Single layers: locating a target ionisation energy

Among 8 single layers, the one sought has an ionisation energy of 6.7 eV, allowing 0.1 eV. Its ionisation energy is obtained candidate by candidate with PBE in SIESTA 5.4.2. The table lists the band gap for each candidate, known from earlier calculations.

| candidate | band gap (eV) |
|---|---|
| GeSnSeO3 | 1.825 |
| PbBi2Te4 | 1.121 |
| GeSnO4 | 2.502 |
| Al2SeS | 2.143 |
| PtSnSe4 | 0.852 |
| ZnCdCl4 | 4.220 |
| ZnO | 1.096 |
| ScTeCl | 2.019 |

Within single layers, earlier results link a larger band gap to a higher ionisation energy in most cases, which guides the choice of candidates.

A first calculation, for PbBi2Te4, yields 5.5 eV. Since the result falls short of the target, ScTeCl follows, its band gap being larger at 2.019 eV. The result is 6.9 eV. Linear estimate: a band gap near 1.891 eV. The closest remaining candidate is GeSnSeO3, at 1.825 eV, with a result of 6.7 eV. Here the crystal that was looked for is found, and no further candidates are needed.